Question: which of 13 films with (11-20) faces has an electron affinity of 1.43 eV, within 0.05 eV? We calculate the electron affinity one candidate at a time, using HSE06+D3(BJ) in VASP. We did not relax the structures again here. They had already been relaxed with PBE.

Earlier calculations cover the band gap of each candidate. The values are collected in this table.

```
candidate           crystal structure    film  band gap (eV)
Sr2AgAuBi2(11-20)               P-6m2   9.8 Å           0.66
Al3SbAsP(11-20)                  P3m1   4.1 Å           2.58
LiCl(11-20)                  wurtzite  11.8 Å           7.17
CuCl(11-20)                  wurtzite   7.6 Å           3.12
ZnCd2S3(11-20)                   P3m1   6.1 Å           2.94
GaInAs2(11-20)                   P3m1   8.4 Å           1.75
AlGa2SbAs2(11-20)                P3m1   8.3 Å           1.54
Al2Ga2InAs5(11-20)                R3m   8.2 Å           1.77
InN(11-20)                   wurtzite   7.1 Å           1.28
MgZnO2(11-20)                    P3m1   9.9 Å           3.67
Al4AsP3(11-20)                    R3m   7.9 Å           2.05
CdHgSeS(11-20)                   P3m1   8.6 Å           2.01
GaAgSbCl(11-20)                   R3m   4.4 Å           2.82
```

We pick candidates using earlier results for films with (11-20) faces. In that group, a larger band gap mostly means a smaller electron affinity.

1. We start with Al3SbAsP(11-20). The result is 3.46 eV.
2. This is too high. So we pick a crystal with a larger band gap: MgZnO2(11-20), at 3.67 eV. It gives 3.23 eV.
3. Since the value is too high, we look for a larger band gap. LiCl(11-20) has 7.17 eV. It gives 1.43 eV.

This is the crystal the search was after. It took three runs to find it.